Runs with PBEsol in GPAW are used to locate the biaxial strain in the (100) plane at which the density of SiGeSn (Imm2) equals 4.92 g/cm³, within 0.01 g/cm³. Available settings for the runs: -1.6, -0.8, 0, +0.8 and +1.6 %. No other values can be run.

The first calculation, at +1.6 %, yields 4.71 g/cm³. Value too low at this point. Because stretching a crystal usually lowers its density, the correction points toward +0.8 %. Run at +0.8 %: 4.76 g/cm³. From a linear estimate through the last two points, the target lies at about −1.76 %. The nearest setting available is −1.6 %, which gives 4.92 g/cm³. The target was 4.92 g/cm³, and this result is within tolerance. Done.